For Ba2CaWO6 (I4/m), we seek the biaxial strain in the (110) plane at which the mean nearest-neighbour distance comes to 2.1327 Å within 0.0020 Å, using vdW-DF calculations in SIESTA. Calculations are available only at -4.5, -3, -1.5 and 0 %, so the answer must be chosen from these settings.

In the first run, at 0 %, the value obtained is 2.1829 Å. The value so far is too high. Since stretching a crystal usually moves its atoms apart, the next run uses -3 %, which gives 2.1509 Å. A straight line through the two latest results gives about -4.7 % for the target. The nearest available setting, -4.5 %, yields 2.1330 Å. The target of 2.1327 Å is thereby reached within the tolerance, after three runs in total.